# Solution sheet: biaxial strain in the (0001) plane and the volume per atom of FeNi3 (R-3m)

The target is a volume per atom of 11.128 Å³ for FeNi3 (R-3m), within 0.050 Å³. The setting to vary is the biaxial strain in the (0001) plane. Each run uses EAM in LAMMPS 22 Jul 2025. We can run the calculation at -1.5, 0, +1.5 and +3 % only.

The calculation at 0 % comes first. It gives 10.733 Å³. The current value is too low. Physics tells us that stretching a crystal usually gives it more volume. This points to +3 %, which gives 11.216 Å³. The target is between the values at 0 % and +3 %. We try +1.5 % and get 10.976 Å³. The results for +1.5 % and +3 % bracket 11.128 Å³. Both miss the tolerance. We report +3 % as the closest, with 11.216 Å³. A straight line through the two results gives about +2.5 % for the target.

Here are all the runs, in the order in which they were made.

```
strain (%)  volume per atom (Å³)
0                         10.733
3                         11.216
1.5                       10.976
```